Using PBE in the unnamed code, we look for the pressure that brings the lattice parameter b of In3Cu2Ag5 (Pm) to 3.0557 Å, within 0.0070 Å. What we have to work with is a fixed set of settings, namely 0, 1.5, 3 and 6 GPa.

First we try 0 GPa. That gives 3.1351 Å. What we have so far is too high. Physics helps here: pressure usually shortens the lattice parameters. Following that, the next setting is 1.5 GPa, and it gives 3.0872 Å. Drawing a straight line through the last two points puts the target near 2.5 GPa, so we go to 3 GPa, the closest available setting, and get 3.0539 Å. This lands close enough to 3.0557 Å, so we are done after three runs.

Below, the runs we just went through are gathered into a single table, kept in the order they were done.

```
pressure (GPa),b (Å)
0,3.1351
1.5,3.0872
3,3.0539
```